# Finding the share of Sb replaced by As that gives AlSb (zinc blende) a chosen bulk modulus

The aim is to set the share of Sb replaced by As so that AlSb (zinc blende) reaches a bulk modulus of 64.71 GPa, to within 1.00 GPa. Calculations with PBEsol in VASP are used for this. We can only run the calculations at 0, 25, 50, 75 and 100 %.

Run one, at 0 %, returns 53.94 GPa. The first setting was the outermost one available. Its value was too low. So the remaining choices all lie on one side. We try 50 % next and obtain 61.70 GPa. Fit a straight line to the last two points. It meets the target at about 69 %. So the next run is at 75 %, the nearest setting, and gives 66.56 GPa. No setting meets the target. The settings 50 % and 75 % are neighbours, and 64.71 GPa falls between their results. Both miss the tolerance. The nearer is 75 %, with 66.56 GPa. Linear interpolation puts the target at roughly 65 %.